Calculations with PBEsol in the unnamed code are used to search 10 crystals that contain hafnium for one whose density of states near the Fermi level comes to 0.8 states/eV per atom, allowing a deviation of 0.1 states/eV per atom, with one candidate calculated at a time. The mean nearest-neighbour distance of each candidate, known from earlier calculations, is listed in the following table.

```
candidate,structure,mean nearest-neighbour distance (Å)
Hf2Ti2C3N,R-3m,2.199
Hf2N,Pnnm,2.221
ZrHfNbN3,P3m1,2.222
Hf2NbVN4,Cm,2.115
HfMo2,cubic Laves,2.801
Hf4C3N,Pm-3m,2.291
HfFe2,cubic Laves,2.573
HfNi2Si2,I4/mmm,2.365
Hf2Mo,I4/mmm,2.817
Hf3CN2,P-3m1,2.254
```

The choice of candidates is guided by earlier results for crystals that contain hafnium, in which the density of states near the Fermi level is mostly higher where the mean nearest-neighbour distance is larger.

The first candidate is Hf3CN2, and its density of states near the Fermi level is calculated to be 0.3 states/eV per atom.

The result is too low, so a candidate with a larger mean nearest-neighbour distance is needed, and HfFe2, at 2.573 Å, gives 0.8 states/eV per atom.

It follows that this is the crystal being looked for, found after two runs.